## Films with (100) faces with a prescribed electron affinity

Among 9 films with (100) faces, the one sought has an electron affinity of 3.6 eV, allowing 0.1 eV. Its electron affinity is obtained candidate by candidate with HSE06@PBE in GPAW. All structures were first relaxed with PBEsol. Each candidate's band gap, taken from earlier calculations, is shown in the following table.

```
candidate,crystal structure,film,band gap (eV)
BaHCl(100),P4/nmm,4.3 Å,5.0
GaInS2(100),Pmn2_1,7.5 Å,2.1
YTaO4(100),P2_1,5.1 Å,4.7
AlB2N3(100),I-4m2,8.1 Å,2.8
Na2MgCl4(100),Pbam,10.3 Å,5.2
GaAlP2(100),Pmn2_1,7.7 Å,2.6
Al3SbAs2(100),Imm2,6.2 Å,0.7
Ga2O3(100),C2/m,17.9 Å,4.0
AlGa2P2N(100),Imm2,5.4 Å,1.0
```

In earlier results for films with (100) faces, crystals whose band gap is larger mostly had a smaller electron affinity. The search follows this rule within the family.

AlGa2P2N(100) comes first. Its electron affinity is 4.5 eV.

With the result too high, GaInS2(100) is chosen for its larger band gap of 2.1 eV. It returns 4.3 eV.

Too high a value calls for a larger band gap. The candidate AlB2N3(100), with 2.8 eV, is calculated next and gives 3.6 eV.

Here the crystal that was looked for is found, and no further candidates are needed.